Which of 13 crystals that contain caesium had a band gap of 1.91 eV, within 0.06 eV? We calculated one candidate after another with revPBE+D3(BJ) in SIESTA.

Each candidate's volume per atom, taken from earlier calculations, is given in the table.

\begin{tabular}{lr}
\hline
candidate & volume per atom (Å³) \\
\hline
Cs2AgSbCl6 (Fm-3m) & 31.4 \\
CsKAgSbCl6 (F-43m) & 30.7 \\
Cs2SnPbI4Br2 (Pmmm) & 45.4 \\
Cs2SnPbI6 (P4/mmm) & 47.9 \\
CsPbI2Br (P4/mmm) & 46.6 \\
Cs2SnPbI5Br (Pmmm) & 46.8 \\
CsGeI3 (P4/mbm) & 41.8 \\
CsPbI3 (P4/mbm) & 48.5 \\
Cs2IBrO6 (Cm) & 20.5 \\
Cs2GePbI6 (P4/m) & 45.1 \\
CsKCd2Cl6 (Fm-3m) & 29.3 \\
CsCdCl3 (cubic perovskite) & 30.0 \\
CsPbI2Br (Pmmm) & 43.7 \\
\hline
\end{tabular}

We relied on a trend seen earlier for crystals that contain caesium, where those with a larger volume per atom mostly had a smaller band gap. We started with Cs2SnPbI4Br2, which gave 0.62 eV. Since the result was too low, we chose CsKCd2Cl6, with a smaller volume per atom of 29.3 Å³. It gave 1.94 eV. With this result the crystal was identified, and the search was complete.